**Density of Sc4AlN5 (C2/m) as a function of biaxial strain in the (010) plane**

At which biaxial strain in the (010) plane does the density of Sc4AlN5 (C2/m) reach 4.101 g/cm³, within 0.010 g/cm³? PBE calculations in VASP are used to find out. The accessible settings are limited to -1.5, 0, +1.5 and +3 %.

At 0 %, the first calculation yields 4.191 g/cm³. The value so far is too high. Since stretching a crystal usually lowers its density, the next run uses +3 %, which gives 3.998 g/cm³. A linear estimate from the last two points gives about +1.4 %. The closest setting available, +1.5 %, gives 4.094 g/cm³. This meets the target within the tolerance, which ends the search.